Our aim was to locate the strain along [010] under uniaxial stress at which Ti3MoN2 (Imm2) has a density of 5.938 g/cm³, allowing a deviation of 0.004 g/cm³, and we did this through a series of r2SCAN calculations in VASP. Only the settings -1.5, -0.75, 0, +0.75 and +1.5 % were available for runs, and no values between them have been computed.

At +0.75 %, the first calculation returned 5.914 g/cm³. Since stretching a crystal usually lowers its density, and the value found so far was too low, the search shifted to -0.75 %, where the result was 5.961 g/cm³. From a linear estimate based on the last two runs we expected the target at about -0.02 %, so we ran at 0 %, the closest setting available, and obtained 5.938 g/cm³. Since this is within the tolerance, the search was complete.